Matching the minimum direct gap of Sc2GaInO6 (P-3m1) to a goal through the biaxial strain in the (0001) plane

Using r2SCAN in VASP 6.6.1, we look for the biaxial strain in the (0001) plane that brings the minimum direct gap of Sc2GaInO6 (P-3m1) to 2.434 eV, with a tolerance of 0.030 eV. Before these calculations, all structures were relaxed with PBEsol. The available settings are limited to -2, -1, 0, +1 and +2 %.

Our first try is at 0 %, which gives 2.747 eV.

That is too high, and a single run doesn't tell us which way to go, so a second run is made at -2 %. It gives 3.088 eV.

A straight line through the last two runs reaches the target at about +1.8 %. The nearest setting available is +2 %, which gives 2.423 eV.

The result falls within the tolerance, so the search is finished after three runs.